Using CP2K and LDA, the effective hole mass of 10 crystals of space group Cm is calculated one candidate at a time until a value of 0.59 mₑ within 0.04 mₑ is found. The calculations were performed on structures relaxed in advance with PBEsol. The table below lists the band gap of each candidate, taken from earlier calculations.

| candidate | band gap (eV) |
|---|---|
| B3PN2 | 1.2 |
| Al5In2Sb6As | 0.6 |
| YSc2Al3N6 | 0.8 |
| YSc2Ga3N6 | 1.4 |
| ScAl4InN6 | 2.5 |
| YSc2In3N6 | 1.3 |
| Sc2Al2GaSb5 | 0.7 |
| Ga3InAsP3 | 0.8 |
| LaYSc2O6 | 3.2 |
| Na2In2Se3S | 1.0 |

The choice is guided by earlier results for crystals of space group Cm, in which a larger band gap mostly came with a larger effective hole mass.

The effective hole mass of LaYSc2O6, taken first, comes out as 1.77 mₑ. With the result too high, Na2In2Se3S is calculated next, as its band gap of 1.0 eV is smaller. The value obtained is 0.62 mₑ. This is the crystal that was looked for. The search is concluded after two runs.